Finding the biaxial strain in the (0001) plane that gives SiS2 (CdI2 type) a chosen volume per atom

The question here is which biaxial strain in the (0001) plane sets the volume per atom of SiS2 (CdI2 type) to 17.91 Å³, within 0.09 Å³, and we answer it with r2SCAN+D3(BJ) calculations in the unnamed plane-wave code. Only the settings -1.5, 0, +1.5 and +3 % are open to calculation.

The search begins at 0 %, where the result is 18.11 Å³. So far the result is too high, and stretching a crystal usually gives it more volume. The search therefore continues with −1.5 % and obtains 17.66 Å³. Neither −1.5 % nor 0 % gives a result within the tolerance, although the target of 17.91 Å³ lies between them and no setting exists in between. The nearest result belongs to 0 %, with 18.11 Å³, and a straight line through both results meets the target at approximately −0.7 %.